# Finding the share of Al replaced by In that gives AlN (rock salt) a chosen band gap

This section records a search for the share of Al replaced by In at which the band gap of AlN (rock salt) equals 0.693 eV to within 0.200 eV. All runs used revPBE in PySCF. For the structures I relied on a prior relaxation with PBEsol. The answer has to come from runs at 0, 25, 50 and 75 %, as I cannot run at any other setting.

At 25 %, the first run gives 1.949 eV. The value is too high. With a single run the direction is not yet clear, so I tried 0 % next, which gives 4.541 eV.

The step took the result away from the target, so I tried 50 % instead, which gives 1.258 eV. Not yet far enough, though in the right direction. At 75 % the result is 0.617 eV. That result lies close enough to the target of 0.693 eV, and the search stops after four runs.